# The band gap of AlIn2N3 (Cmc2_1) as a function of the biaxial strain in the (100) plane

For AlIn2N3 (Cmc2_1), the aim is a band gap of 0.947 eV, within 0.005 eV, and the quantity to be varied is the biaxial strain in the (100) plane. The calculations were carried out at the PBE level in ABINIT 10.8.3. Calculations are, however, available only at -2.4, -1.6, -0.8 and 0 %, so the answer must be drawn from these settings alone.

At -2.4 %, the calculation yields 1.001 eV. -0.8 % is taken next, because the first run, made at the outermost setting, returned a value that was too high and so left only one direction open. The value at -0.8 % is 0.946 eV. As this is within the tolerance of the target, the search is complete, having required two runs in all.